Which of 11 crystals of space group P6_3mc that contain carbon has a formation energy of 0.22 eV/atom, to within 0.04 eV/atom? To find out, the formation energy is calculated for one candidate at a time with PBE in GPAW. Earlier calculations already give the volume per atom of each candidate, as the table below shows.

| candidate | volume per atom (Å³) |
|---|---|
| RuBC | 8.7 |
| SnC | 16.4 |
| SiC | 10.6 |
| MoC | 12.0 |
| MoSiC2 | 11.7 |
| AlGaCO | 10.9 |
| SiSnC2 | 13.3 |
| NbGaC2 | 13.9 |
| NbInC2 | 15.6 |
| TaC | 14.1 |
| NbTlC2 | 16.5 |

Looking at earlier results for crystals of space group P6_3mc that contain carbon, a larger volume per atom generally comes with a higher formation energy. This trend, limited to crystals of space group P6_3mc that contain carbon, shapes the search. Beginning with SiC, we obtain a formation energy of -0.25 eV/atom. Too low, so we turn to a larger volume per atom, choosing SiSnC2 (13.3 Å³), which gives 0.41 eV/atom. Joining the last two results with a straight line gives a volume per atom of about 12.5 Å³ for the target, and among the remaining crystals MoC (12.0 Å³) lies nearest. Its result is 0.20 eV/atom. This is the crystal being sought, so the search ends here.